# Selection of a crystal by band gap from crystals that contain bismuth

The aim is to find which of 12 crystals that contain bismuth has a band gap of 1.116 eV, within 0.100 eV. The band gap is calculated with G0W0@PBEsol in VASP 6.6.1, one candidate at a time. All structures had been relaxed with PBE before these calculations.

The candidates, with their known mean atomic mass:

```
candidate,structure,mean atomic mass (u)
ScAl2BiO6,R3,40
LiScBi2O7,C2,53
ZrCoBi,half-Heusler,120
NaZr2BiO6,Amm2,51
Li3Bi,P6_3/mmc,57
Ba2YBiO6,Fm-3m,67
AlBiO3,R3m,57
GaIn2BiO6,R3,60
LiBiO3,R-3,53
ScBiO3,R3m,60
Zr2Co2BiSb,R3m,105
KBiS2,R-3m,78
```

Among crystals that contain bismuth, a higher mean atomic mass has mostly gone with a smaller band gap in earlier results. The search uses this as a guide. LiBiO3 comes first and gives 2.213 eV. The result is too high. Next is KBiS2, whose mean atomic mass is higher (78 u), giving 2.131 eV. To lower the result, Zr2Co2BiSb is chosen for its higher mean atomic mass of 105 u. It gives 1.185 eV. With the target of 1.116 eV met within tolerance, this crystal ends the search. In total, three runs were made.